The strain along [11-20] under uniaxial stress is sought at which MgCd2AsP (P3m1) has a mean nearest-neighbour distance of 2.676 Å, within 0.001 Å, using calculations with SCAN in VASP. Calculations are available only at 0, +1.2, +2.4 and +3.6 %.

Starting at 0 %, the result is 2.692 Å. The value from the first run, made at an extreme setting, exceeds the target. With the search thus confined to one side, +2.4 % follows and gives 2.676 Å. This is close enough to the target, and two runs suffice.